Which of 15 crystals that contain oxygen has a band gap of 2.5 eV, to within 0.1 eV? The band gap is calculated with PBEsol+D3(BJ) in GPAW, one candidate at a time. Before these calculations were made, each structure was relaxed using r2SCAN+D3(BJ). The mean atomic mass of each candidate is already known and is given in the table below.

```
candidate	mean atomic mass (u)
ZnH2O2 (P-3m1)	19.9
Bi2Se2O (P4/nmm)	118.4
SnO (Pmn2_1)	67.4
MgSn5O6 (Cm)	59.5
LiHO (P4/nmm)	8.0
CuSn3O4 (P4mm)	60.5
SnO2 (CdI2 type)	50.2
CuSnH12N2O6 (P-1)	14.5
Ge3Sb2O9 (P6_3/m)	43.2
CdH2O2 (P-3m1)	29.3
CdSn5O6 (Pm)	66.8
In2Ge4O11 (P-1)	40.9
Al2Ge4O11 (P-1)	30.6
ZnGa2SiO6 (P-6m2)	32.9
Bi2Te2O (P4/nmm)	137.8
```

In earlier results for crystals that contain oxygen, those with a higher mean atomic mass have mostly had a smaller band gap, so we choose candidates with this in mind.

The search opens with Al2Ge4O11, which gives 2.3 eV. Too low, so a lower mean atomic mass is wanted. We take CdH2O2 (29.3 u), which yields 1.6 eV. Against expectation, CdH2O2 moves us away from the target, so the mean atomic mass alone cannot guide the choice. We go on. Since the value is too low, we choose LiHO, with a lower mean atomic mass of 8.0 u, and obtain 4.3 eV. A straight line through the last two results puts the target at a mean atomic mass of about 22.2 u. Of the candidates left, ZnH2O2 (19.9 u) comes nearest, and it gives 2.5 eV. With this result we have found the crystal sought, and the search ends.